Which of 11 chlorine-doped crystals has a substitution energy of 0.56 eV, within 0.06 eV? The substitution energy is calculated with PET-OMat-S in UPET, one candidate at a time.

Each candidate's change in volume per atom is known from earlier calculations and appears in the following table.

| candidate | crystal structure | defect | change in volume (%) |
|---|---|---|---|
| RbLiS | P4/nmm | Cl-doped, cell of 24 atoms | 45.7 |
| PdTe2 | CdI2 type | Cl-doped, +0.8% biaxial strain in the (0001) plane, cell of 27 atoms | -0.2 |
| Pb3TeS2 | P-3m1 | Cl-doped, cell of 24 atoms | -0.7 |
| Ti3NbC4 | R-3m | Cl-doped, cell of 32 atoms | 3.0 |
| ZrTiCN | P4mm | Cl-doped, cell of 32 atoms | 2.8 |
| CaS | R-3m | Cl-doped, +1.2% biaxial strain in the (111) plane, cell of 32 atoms | -0.1 |
| Cs2SnI4Br2 | I4/mmm | Cl-doped, cell of 36 atoms | -0.3 |
| ZnCd5Se2S4 | Cm | Cl-doped, cell of 24 atoms | 2.1 |
| TiTaC2 | R-3m | Cl-doped, cell of 28 atoms | 3.8 |
| CdAg2SiS4 | Pmn2_1 | Cl-doped, cell of 32 atoms | 1.7 |
| VTl3Se4 | I-43m | Cl-doped, cell of 32 atoms | 1.2 |

Within chlorine-doped crystals, change in volume per atom and substitution energy mostly rise together in earlier results, with a larger change in volume per atom giving a higher substitution energy. This guides which candidate comes next. The first calculation, for Cl-doped TiTaC2, gives 1.96 eV. That is too high, so a crystal with a smaller change in volume per atom comes next: Cl-doped Pb3TeS2, with -0.7 %. It gives -1.01 eV. By a straight line through the last two results, the target lies at a change in volume per atom of roughly 1.7 %. Next is Cl-doped CdAg2SiS4 (1.7 %), with a result of -0.03 eV. The result is too low. Next is Cl-doped Ti3NbC4, whose change in volume per atom is larger at 3.0 %, and it gives 0.53 eV. It is therefore the crystal that was sought, and no further candidates need checking.